Calculations with optB88-vdW in VASP are run on one candidate at a time to find which of 12 crystals that contain titanium has a density of states near the Fermi level of 0.53 states/eV per atom, within 0.02 states/eV per atom. Before the calculations, the structures were relaxed using PBE. The table gives the known mean atomic mass for every candidate.

```
candidate    structure  mean atomic mass (u)
TiCo3Ir3Mo          Pm                   112
TiSnAs2Te2        Imm2                    95
KTi2FeO6        P4/mmm                    29
TiSi              Pnma                    38
TiSnAs2Se2        Imm2                    79
TiSi2             Cmcm                    35
Ca3TiAs2C        P-6m2                    47
TiCdSO2         P4/mmm                    45
Ti3CoPd2Ge3       Amm2                    70
Sr2TiRuO6       P4/mmm                    42
TiSnAs2S2         Imm2                    63
Ti2Co3Ag          R-3m                    63
```

Earlier results suggest that, within crystals that contain titanium, the density of states near the Fermi level is mostly higher where the mean atomic mass is higher. This informs the next choice. Candidate one is TiSnAs2Te2: 0.60 states/eV per atom. As the value is above the target, TiSnAs2Se2 is chosen next for its lower mean atomic mass of 79 u. It yields 0.70 states/eV per atom. Against the rule of thumb, TiSnAs2Se2 lands further from the target. The mean atomic mass alone does not decide the outcome, and the search goes on. As the value is above the target, Ti3CoPd2Ge3 is chosen next for its lower mean atomic mass of 70 u. It yields 0.79 states/eV per atom. Ti3CoPd2Ge3 runs against the expected trend and moves away from the target. Other factors besides the mean atomic mass play a part. The search continues. As the value is above the target, TiCdSO2 is chosen next for its lower mean atomic mass of 45 u. It yields 0.14 states/eV per atom. The result falls short, so a higher mean atomic mass is tried: TiSnAs2S2, at 63 u, gives 0.54 states/eV per atom. The result is close enough to the target, and the search among crystals stops here.